The task was to find, by calculation with PBEsol in the unnamed plane-wave code, the share of Ge replaced by Si at which Ge3N4 (I-43d) has a Young's modulus of 263.0 GPa within 3.0 GPa. I should say that runs are possible at 0, 16.7, 50, 83.3 and 100 % and at nothing in between.

Starting at 83.3 %, the result was 347.5 GPa. This is above the target, but a single run doesn't show which way to move. A second run at 50 % gave 309.0 GPa. The linear estimate from the two latest runs is about 10 %. At 16.7 %, the nearest setting available, the result was 271.9 GPa. The result moved towards the target but didn't reach it, so I went on to 0 %, which gave 254.8 GPa. So no available setting works here. The results for the neighbouring settings 0 % and 16.7 % bracket 263.0 GPa, but both miss the tolerance. 0 % is the closer one, giving 254.8 GPa. If we join the two results with a straight line, it reaches 263.0 GPa at about 8 %.